This search finds the biaxial strain in the (11-20) plane that gives ScAl2InO6 (R3) a maximum zone-centre phonon frequency without LO shift of 696.5 cm⁻¹, within 3.0 cm⁻¹. Each run is a PBEsol calculation in the unnamed plane-wave code. No setting other than -2, -1, 0, +1 and +2 % can be run.

At 0 %, the first run yields 684.2 cm⁻¹. The value lies below the target. With one point the direction is unknown, so a second run follows at -1 %, giving 698.1 cm⁻¹. This is within the tolerance, so the search ends.